The question here is at which biaxial strain in its plane the film height of CrClO (single layer) reaches 5.12 Å, within 0.01 Å. I answer it with calculations using PET-OMat-S in UPET 0.3.1. For reference, the settings that can be run are 0, +0.8, +1.6 and +2.4 %. Values in between cannot be computed directly.

Starting at 0 %, the calculation gives 5.15 Å.
The value from the first run, taken at an end of the range, was too high. The settings left to try all lie on the same side of it. Of these, +0.8 % is next, with a result of 5.12 Å.
This meets the target of 5.12 Å within the tolerance, which ends the search.